For VMoGe4 (Cmme), the share of Ge replaced by Si is varied until the lattice parameter b comes to 8.1782 Å within 0.0200 Å. Runs use the unnamed code with PBEsol. Runs are possible only at 0, 25, 50, 87.5 and 100 %.

The search starts at 87.5 % with a result of 7.8384 Å. This is too low, and one run does not show which way to go, so a second run is made at 50 %. It gives 7.9915 Å. The last two runs give a linear estimate of about 4 %, so the next run is at 0 %, the nearest available setting. It gives 8.1809 Å. This is within the tolerance, so the search ends.